Runs with PBE in GPAW are used to find the biaxial strain in the (110) plane that brings the maximum zone-centre phonon frequency without LO shift of Ga2BiAs (P-4m2) to 216.3 cm⁻¹, within 0.9 cm⁻¹. Calculations are available only at -2.25, -1.5, -0.75 and 0 %.

The search starts at 0 %, which gives 208.4 cm⁻¹.

Too low at the end of the range: the first run leaves only one side to search. Running -1.5 % next gives 223.1 cm⁻¹.

Through the last two results, a straight line meets the target at about -0.81 %, so the next run is at -0.75 %. It gives 216.7 cm⁻¹.

That lies close enough to the target of 216.3 cm⁻¹, and the search stops here.

All runs described above are collected here in order.

| strain (%) | max. phonon at Γ, no LO shift (cm⁻¹) |
|---|---|
| 0 | 208.4 |
| -1.5 | 223.1 |
| -0.75 | 216.7 |